The question is which of 8 crystals of three elements has an elastic constant C12 of 83.8 GPa, within 3.0 GPa. The elastic constant C12 is calculated with revPBE in the unnamed plane-wave code, one candidate at a time.

Earlier calculations give the formation energy for every candidate. The table lists them.

| candidate | structure | formation energy (eV/atom) |
|---|---|---|
| AlRuO3 | cubic perovskite | -0.9144 |
| ScAlO3 | cubic perovskite | -2.6465 |
| AlBiO3 | cubic perovskite | -1.8015 |
| BaBe3O4 | P-62c | -2.5685 |
| TaCrC2 | P4/mmm | -0.2385 |
| NbCrC2 | P4/mmm | -0.1768 |
| AlSbO3 | cubic perovskite | -1.6396 |
| CrMoC2 | P4/mmm | 0.0973 |

Guide for the search: earlier results for crystals of three elements. In these, the elastic constant C12 is mostly higher where the formation energy is higher.

Run 1: AlSbO3. Result: 119.7 GPa. Too high. The next pick is BaBe3O4, whose formation energy is lower, at -2.5685 eV/atom. It gives 83.5 GPa. This crystal is the one sought. The search ends after two runs.